### Screening crystals that contain boron for a target formation energy

Goal: one of 9 crystals that contain boron with a formation energy of −0.504 eV/atom, within 0.050 eV/atom. Candidates are calculated singly with PET-MAD-S 1.6 in UPET. Earlier calculations provide the volume per atom for all candidates, as follows.

\begin{tabular}{lrr}
\hline
candidate & structure & volume per atom (Å³) \\
\hline
ScAl2BN4 & Pm & 9.980 \\
GaBAs2 & Pmn2\_1 & 17.729 \\
AlBSbP & Pmm2 & 19.053 \\
ScB3N4 & Cm & 8.545 \\
Al3B2As2P3 & R3m & 17.763 \\
Tl2BC2 & I4/mmm & 15.416 \\
Ga3BP4 & P-43m & 17.774 \\
Al3B2As2N3 & R3m & 12.565 \\
CaB6 & Pm-3m & 10.052 \\
\hline
\end{tabular}

Earlier results for crystals that contain boron show that those with a larger volume per atom mostly have a higher formation energy. I use this to choose the next candidate.

I start with ScB3N4, which gives −1.106 eV/atom. That is too low, so I take a crystal with a larger volume per atom next: Al3B2As2N3, whose volume per atom is 12.565 Å³. It gives −0.499 eV/atom. This crystal meets the target, and I end the search.